### Screening crystals with the rock-salt structure for a target minimum direct gap

Which of 8 crystals with the rock-salt structure has a minimum direct gap of 2.203 eV, within 0.200 eV? We calculated the minimum direct gap with N12 in VASP 6.6.1, one candidate at a time.

The following table gives the mean nearest-neighbour distance of the candidates, taken from earlier calculations.

| candidate | mean nearest-neighbour distance (Å) |
|---|---|
| BeO | 1.80 |
| CaO | 2.38 |
| BaO | 2.75 |
| AlN | 2.00 |
| PbSe | 3.07 |
| SrO | 2.56 |
| PbTe | 3.24 |
| GaN | 2.10 |

Among crystals with the rock-salt structure, a larger mean nearest-neighbour distance has mostly been found together with a smaller minimum direct gap in earlier results, and the selection of candidates was guided accordingly.

The search started with SrO, whose minimum direct gap comes out as 3.470 eV. To lower the result, we selected a crystal with a larger mean nearest-neighbour distance: BaO, at 2.75 Å. Its calculation yields 2.154 eV. With the tolerance met, this crystal is identified as the one sought.